Calculations with PET-OMat-S in UPET 0.3.1 are used to identify which of 11 crystals that contain lead has a shear modulus of 39 GPa, to within 1 GPa. They are done one candidate at a time. The volume per atom of each candidate is known from earlier calculations and is listed in the following table.

| candidate | structure | volume per atom (Å³) |
|---|---|---|
| SiGe2Pb3 | P3m1 | 32.62 |
| GeSnPb6C4 | C2 | 24.36 |
| CdPbTe2 | R-3m | 32.03 |
| Pb3SeS2 | P-3m1 | 28.02 |
| Pb5SeS4 | C2/m | 27.65 |
| Ge3PbTe2SeS | Pm | 27.54 |
| Ge2SnPb | P3m1 | 31.72 |
| PbO2 | Pbcn | 14.39 |
| SrRu2PbO6 | Fm-3m | 12.62 |
| Ca2Sn2Pb3Sb | P-4m2 | 29.23 |
| Ag2SnPbS4 | C2/m | 21.51 |

Earlier results for crystals that contain lead show that those with a larger volume per atom mostly have a lower shear modulus. This guides the choice of the next candidate.

We begin with SrRu2PbO6, which gives 57 GPa. This is too high, so a crystal with a larger volume per atom is chosen next: Ag2SnPbS4, with a volume per atom of 21.51 Å³. It gives 17 GPa. From the last two results, a linear estimate places the target near a volume per atom of 16.62 Å³. PbO2, with 14.39 Å³, is the nearest candidate left and gives 39 GPa. The result falls within the tolerance, and the search among the crystals stops here after three runs.